Goal: a longitudinal speed of sound of 6.20 km/s, within 0.10 km/s. Candidates: 12 crystals that contain nickel. Method: MACE-MPA-0 in MACE, one candidate per run.

The table below gives the volume per atom for each candidate. The values come from earlier calculations.

| candidate | structure | volume per atom (Å³) |
|---|---|---|
| MnAl5Co2Ni2 | P4/mmm | 12.05 |
| LaCo3Ni2 | Cmmm | 14.52 |
| CoNiS2 | P-3m1 | 13.08 |
| CoNi2Ru2Si10 | Imm2 | 14.08 |
| FeNiO2 | P4/mmm | 10.25 |
| Fe2CoNiB4 | Pm | 7.82 |
| Fe6Co5Ni | Pmmm | 11.68 |
| Al3NiPtRu | P4mm | 13.38 |
| Ni3Ag3Sn2 | P-6m2 | 16.13 |
| SrVNiAs2 | I-4m2 | 19.97 |
| Fe3Ni8Ru | C2/m | 11.49 |
| NiCu2Ir | Pmm2 | 12.44 |

The rule for crystals that contain nickel is simple. A larger volume per atom mostly comes with a lower longitudinal speed of sound. So volume per atom guides the search.

First candidate: LaCo3Ni2. Result: 4.76 km/s. The value is too low. A smaller volume per atom should help, so we try Fe3Ni8Ru (11.49 Å³). It gives 6.23 km/s. The result meets 6.20 km/s. This is the crystal we sought, found after two runs.